### Which of the crystals of space group R3 has the wanted band gap

The target is a band gap of 1.3 eV, within 0.1 eV. There are 10 crystals of space group R3 to choose from. Each is calculated in turn with PBE in GPAW. We start from known values of the mean nearest-neighbour distance. Earlier calculations give them for all candidates, as listed below.

```
candidate	mean nearest-neighbour distance (Å)
MnSnSe3	2.5871
Co8Si3Ge5	2.3467
Co3PO4F3	1.7718
Ba3MgZn2B3O9F3	1.7672
Al2SnPbO6	1.9868
Si3Ge	2.3797
HfZnCdGeO6	1.9855
MnSnTe3	2.7713
Al2Te3	2.6025
MnSnS3	2.4244
```

For crystals of space group R3, earlier results link the mean nearest-neighbour distance and the band gap. A larger mean nearest-neighbour distance mostly means a smaller band gap. The choice of candidates follows this rule.

The search begins with Al2Te3. Its band gap is 0.6 eV. This is under the target. Next is MnSnS3, with a smaller mean nearest-neighbour distance of 2.4244 Å. The result is 0.0 eV. This goes against the rule of thumb. MnSnS3 moved the result away from the target, so other factors besides the mean nearest-neighbour distance matter. The search continues. Since the value is too low, we move to a smaller mean nearest-neighbour distance. The candidate is Al2SnPbO6 (1.9868 Å), which gives 1.3 eV. The result is close enough to the target of 1.3 eV. This crystal is the answer, found after three runs.